Matching a wanted minimum direct gap within crystals of space group I-42d

Which of 10 crystals of space group I-42d has a minimum direct gap of 0.5 eV, within 0.1 eV? Candidates are calculated one at a time, using PBEsol in FLEUR. These calculations start from structures relaxed with HSE06.

The mean atomic mass of all candidates is already at hand:

| candidate | mean atomic mass (u) |
|---|---|
| MgSiAs2 | 50.56 |
| CdGeP2 | 61.75 |
| ScCuS2 | 43.16 |
| CuBSe2 | 58.07 |
| AlAuTe2 | 119.79 |
| GaAlAs2 | 61.64 |
| CdSiAs2 | 72.58 |
| MgGeAs2 | 61.69 |
| AlCuS2 | 38.66 |
| AlCuSe2 | 62.12 |

Earlier results for crystals of space group I-42d show a trend. Those with a higher mean atomic mass mostly have a smaller minimum direct gap. This guides the choice.

Candidate one is AlAuTe2. Result: 0.2 eV. Too low. AlCuSe2, with a lower mean atomic mass of 62.12 u, comes next. It yields 0.9 eV. The value lies above the target. A candidate with a higher mean atomic mass is needed. CdSiAs2, at 72.58 u, gives 0.5 eV. The result matches 0.5 eV. This crystal is the answer.